Which of 10 mercury-doped crystals has a substitution energy of 14.2 eV, within 0.3 eV? To answer this, we calculate the substitution energy with PBEsol in VASP, one candidate at a time.

Each candidate's change in volume per atom has been calculated before, and the values are summarised below.

| candidate | crystal structure | defect | change in volume (%) |
|---|---|---|---|
| ScZnAlO4 | R3m | Hg-doped, cell of 28 atoms | 4.50 |
| Hf2GaSb3 | P-4m2 | Hg-doped, cell of 24 atoms | 1.37 |
| BN | zinc blende | Hg-doped, cell of 54 atoms | 5.59 |
| Al2GaInN4 | Pm | Hg-doped, cell of 32 atoms | 2.44 |
| Cu3AsSe4 | I-42m | Hg-doped, cell of 32 atoms | 2.70 |
| AlGaAsN | R3m | Hg-doped, cell of 28 atoms | 2.28 |
| NaInSe2 | R-3m | Hg-doped, cell of 28 atoms | 0.12 |
| Li2GaIr | F-43m | Hg-doped, cell of 32 atoms | 2.20 |
| Cd2SeS | P3m1 | Hg-doped, −2.4% biaxial strain in the (0001) plane, cell of 36 atoms | 0.11 |
| Al5Co2 | P6_3/mmc | Hg-doped, cell of 28 atoms | 2.42 |

Among mercury-doped crystals, earlier results show a general pattern: where the change in volume per atom is larger, the substitution energy is mostly higher as well. This helps guide the search.

The search starts with Hg-doped Cd2SeS, which gives 0.8 eV. That is too low, so the next candidate should have a larger change in volume per atom: Hg-doped BN, at 5.59 %. It gives 14.4 eV. That is close enough to 14.2 eV, and the search ends with this crystal.